Screening crystals that contain silicon for a target minimum direct gap

Which of 10 crystals that contain silicon reaches a minimum direct gap of 2.60 eV, within 0.20 eV? Candidates are calculated one after another with HSE03 in VASP 6.6.1. Structural relaxation was done separately, with PBE, before these runs.

Mean atomic mass is already known for each candidate:

```
candidate     structure  mean atomic mass (u)
Na4SiCO6             C2                 19.00
Si3Ge7               Cm                 59.27
TiSiO4            F-43m                 23.32
HfSiO4               C2                 45.10
SiGe               Pmma                 50.36
Si3Sn             P-3m1                 50.74
HfSi2GeO8         I-4m2                 36.27
ZrPtSi     half-Heusler                104.80
SiGe               Imm2                 50.36
HfSiC2             P3m1                 57.65
```

Among crystals that contain silicon, a higher mean atomic mass has mostly gone with a smaller minimum direct gap in earlier results. The search uses this to choose candidates.

The search starts with Si3Sn: minimum direct gap is 0.33 eV. The value is too low. TiSiO4, whose mean atomic mass is lower at 23.32 u, gives 5.67 eV. A straight line through the last two results puts the target at a mean atomic mass of about 39.08 u. Closest among those left is HfSi2GeO8 (36.27 u), which gives 2.67 eV. With this result inside the tolerance, this crystal is the answer. The search ends.